# Strain along [0001] under uniaxial stress as a control on the transverse strain of Ta2InSnS4 (P-6m2)

Our target is a transverse strain of -0.091 % for Ta2InSnS4 (P-6m2), within 0.020 %. We vary the strain along [0001] under uniaxial stress and calculate each setting with PET-OMat-S in UPET 0.3.1. Here the calculation accepts only a few settings, namely -1.5, -0.75, +0.75 and +1.5 %.

We begin at -0.75 %, which gives 0.075 %. The last value is too high, and a crystal that is stretched in one direction usually shrinks across it. So we step to +0.75 %, where the calculation returns -0.094 %. With this value inside the tolerance, the search is complete after two runs.